The aim was to find the biaxial strain in the (111) plane at which the strain normal to the plane of SiC (zinc blende) came to 0.3 %, within 0.1 %. The runs used Tersoff in LAMMPS 22 Jul 2025. Only a fixed set of settings was available for the simulations: -2, -1, +1 and +2 %.

The first run, at +1 %, gave −0.2 %.

The value so far was too low. Since a crystal that is stretched in a plane usually gets thinner across it, the next run used −1 %, which gave 0.2 %. That settled it. The result lay within the tolerance, and two runs had been enough.